This search looked among 15 crystals that contain indium for one with a band gap of 0.49 eV, within 0.07 eV. Candidates were calculated one after another using mBJ in VASP 6.6.1. The crystal structures had been relaxed with PBE before these calculations. Each candidate's mean atomic mass was known beforehand, as listed here.

| candidate | structure | mean atomic mass (u) |
|---|---|---|
| AlGa2InAs4 | Cm | 73 |
| YAlIn2N4 | P3m1 | 50 |
| Y2Sc2AlInN6 | C2 | 41 |
| In2AsP | P-4m2 | 84 |
| InAlSb2 | P-4m2 | 96 |
| ScGa3In2N6 | Pm | 47 |
| Sc2InN3 | Immm | 41 |
| AlGa4InN6 | P3m1 | 42 |
| ScInSi2O7 | C2 | 30 |
| Sc3Ga2InN6 | C2/m | 39 |
| AlGaIn2Sb4 | Pmm2 | 102 |
| AlGaIn2N4 | I-42m | 48 |
| GaInSb2 | R3m | 107 |
| Ga2In3N5 | R-3m | 55 |
| Al3InN4 | P3m1 | 31 |

For crystals that contain indium, earlier results indicated that the band gap is mostly smaller where the mean atomic mass is higher. This was used to pick candidates.

The search started from ScInSi2O7, which gave 5.57 eV.

To bring the value down, a higher mean atomic mass was needed. GaInSb2, with a mean atomic mass of 107 u, came next and gave 0.00 eV.

From the last two results, a straight line pointed to a mean atomic mass of about 100 u. The remaining crystal closest to this was AlGaIn2Sb4, with 102 u. Its result was 0.47 eV.

With this, the crystal matching 0.49 eV had been found, after three runs.